Finding the biaxial strain in the (001) plane at which TiMoSi3Ge (C2) reaches a target density

For TiMoSi3Ge (C2), we look for the biaxial strain in the (001) plane that brings the density to 5.748 g/cm³, within 0.009 g/cm³. The runs are done with RPBE in SIESTA 5.4.2. Runs can only be done at -2.25, -1.5, -0.75 and 0 %. Nothing in between is available.

A first run at 0 % gives a value of 5.683 g/cm³. The value so far is too low. Since stretching a crystal usually lowers its density, the next run moves to -0.75 %, which gives 5.746 g/cm³. That is close enough to the target of 5.748 g/cm³, so the search stops here after two runs.